Biaxial strain in the (001) plane and the volume per atom of V3WTe7Se (Pm)

Calculations with r2SCAN+rVV10 in VASP are used to determine the biaxial strain in the (001) plane at which V3WTe7Se (Pm) has a volume per atom of 23.906 Å³, within 0.030 Å³. Runs can be carried out at -1, -0.5, 0, +0.5 and +1 %, and at no other settings.

For the first run, at 0 %, the value obtained is 24.198 Å³.

It is known that stretching a crystal usually gives it more volume. With the current value too high, the search therefore continues at −1 %, where the result is 23.896 Å³.

The result is close enough to the target value of 23.906 Å³, so the search ends after two runs.